The target is a minimum optical phonon frequency of 26.9 cm⁻¹, within 3.0 cm⁻¹, and the candidates are 13 crystals that contain gallium. Calculations with PET-OMat-S in UPET 0.3.1 are run for one of them at a time. The following table lists the bulk modulus for each candidate, taken from earlier calculations.

\begin{tabular}{lrr}
\hline
candidate & structure & bulk modulus (GPa) \\
\hline
Ga6AsN5 & Cm & 129.0 \\
YSc3GaN5 & R3m & 183.0 \\
Al4GaP5 & R3m & 80.7 \\
Al4GaN5 & R3m & 186.2 \\
AlGaCu2Rh2Ru2 & P4mm & 188.9 \\
SrGaCuP2 & I-4m2 & 61.0 \\
Al4GaAs5 & R3m & 65.4 \\
GaCuHg2S4 & I-4 & 60.3 \\
GaIn3Bi2Sb2 & Cm & 33.2 \\
GaCuTeS & Pm & 21.4 \\
GaIn2B2P5 & R3m & 79.5 \\
Ga7Sb4P3 & R3m & 52.8 \\
ScAl2GaN4 & I-4 & 166.5 \\
\hline
\end{tabular}

Earlier results for crystals that contain gallium show that those with a higher bulk modulus mostly have a higher minimum optical phonon frequency, and this guides the choice.

First we calculate Al4GaP5 and obtain 65.2 cm⁻¹. The result exceeds the target. Next comes GaIn3Bi2Sb2, with a lower bulk modulus of 33.2 GPa, and it gives 16.5 cm⁻¹. From a linear estimate based on the last two results, the target lies at a bulk modulus of about 43.3 GPa. The nearest remaining candidate, Ga7Sb4P3 with 52.8 GPa, gives 28.5 cm⁻¹. The search is complete after three runs, since this crystal meets the requirement.